### Screening crystals of space group Cm by band gap

Among 8 crystals of space group Cm, we look for a band gap of 2.48 eV, with a tolerance of 0.10 eV. The band gap is calculated with PBEsol in VASP, one crystal after another. The structures used here come from an earlier relaxation with PBE. Each candidate's mean atomic mass is available in advance, as listed below.

```
candidate   mean atomic mass (u)
Na4SiGeO6                     24
Al2SiGeO7                     24
In2SiGeO7                     40
Cd6Te3Se2S                   104
SiGe4Sn3C2                    70
In6As5P                       91
Sc2GaInO6                     37
Si4GeC3                       28
```

Earlier work on crystals of space group Cm shows that their band gaps mostly fall as their mean atomic masses grow, so the mean atomic mass of a candidate is a fair guide to its band gap.

The first candidate is Sc2GaInO6, and its band gap comes out as 3.00 eV.

The result is above the target. Next is SiGe4Sn3C2, with a higher mean atomic mass of 70 u, which gives 0.00 eV.

Linear estimation from the last two results points to a mean atomic mass of about 43 u. Next is In2SiGeO7, closest at 40 u, giving 2.17 eV.

To sum up the search: to reach 2.48 eV, the wanted crystal would need a mean atomic mass somewhere between 37 u and 40 u. This follows from the rule we used and from the results we already have. Among the candidates not yet tried, none has a mean atomic mass in that range, so we end the search here. The best we reached was 2.17 eV, for In2SiGeO7.